Screening of titanium vacancies for a given defect formation energy

This search aims to identify, among 15 titanium vacancies, one whose defect formation energy equals 1.7 eV within 0.3 eV. The defect formation energy of each candidate is computed individually with PBEsol in the unnamed plane-wave code. Earlier calculations provide the outward shift of the neighbours for every candidate. These values are given in the following table.

```
candidate	crystal structure	defect	mean outward shift of neighbours (Å)
ZrTi4N5	I4/m	Ti vacancy, cell of 29 atoms	0.09
HfTi2NbO8	Cmm2	Ti vacancy (site 2 of 2), cell of 23 atoms	0.17
Hf2Ti5IrSi8	Pm	Ti vacancy (site 1 of 5), cell of 31 atoms	-0.14
TiVGe4	F222	Ti vacancy, cell of 35 atoms	-0.07
TiAlPt2	P4/mmm	Ti vacancy, −1% biaxial strain in the (001) plane, cell of 47 atoms	-0.03
Zr2HfTi2N5	C2/m	Ti vacancy, cell of 29 atoms	0.12
HfTiN	Cmmm	Ti vacancy, cell of 23 atoms	0.03
HfTi7N4	Amm2	Ti vacancy (site 3 of 4), cell of 23 atoms	0.03
Ti4Al2WC3	R3m	Ti vacancy (site 3 of 4), cell of 39 atoms	0.07
TiSi	Pnma	Ti vacancy, cell of 31 atoms	-0.09
TiTaC2	R-3m	Ti vacancy, cell of 27 atoms	0.06
SrTiO3	I4/mcm	Ti vacancy, cell of 39 atoms	0.09
Hf3Ti2Ga3	P6_3/mcm	Ti vacancy, cell of 31 atoms	-0.03
TiNbCo4	F-43m	Ti vacancy, cell of 23 atoms	-0.04
TiTaNb2N4	P3m1	Ti vacancy, +1.5% biaxial strain in the (0001) plane, cell of 31 atoms	0.07
```

Earlier results show a trend for titanium vacancies: those with a larger outward shift of the neighbours mostly have a higher defect formation energy. Candidates are chosen with this in mind.

For the Ti vacancy in TiNbCo4, the first candidate, the result is 2.9 eV. As the value is too high, a candidate with a smaller outward shift of the neighbours is selected, namely the Ti vacancy in TiVGe4, with -0.07 Å. Its result is 2.7 eV. The result lies above the target. Moving to a smaller outward shift of the neighbours, the next candidate is the Ti vacancy in TiSi (-0.09 Å), which gives 1.8 eV. The result matches the target of 1.7 eV within the tolerance, so this crystal is the one sought, found after three runs.